This entry records a search among 10 crystals of two elements for one with a transverse speed of sound of 2.4 km/s, to within 0.1 km/s. Candidates are calculated one after another using rVV10 in VASP. For all candidates, the mean atomic mass is available in advance. The values are as follows.

| candidate | structure | mean atomic mass (u) |
|---|---|---|
| GeTe | R3m | 100 |
| PdSe2 | Pa-3 | 88 |
| HfO2 | I4_1/amd | 70 |
| TaC | rock salt | 96 |
| ZrTe2 | Pa-3 | 115 |
| MoTe2 | Pa-3 | 117 |
| GeSe | rock salt | 76 |
| ZrC | rock salt | 52 |
| TiC | rock salt | 30 |
| La3In | Cu3Au type | 133 |

The choice is guided by a trend seen in earlier results for crystals of two elements: where the mean atomic mass is higher, the transverse speed of sound is mostly lower.

Starting with PdSe2, the result was 1.6 km/s. The value lies below the target. The next calculation was for HfO2, which has a lower mean atomic mass (70 u), and the result was 2.4 km/s. The result matches the target of 2.4 km/s, so this is the crystal that was looked for. The search took two runs.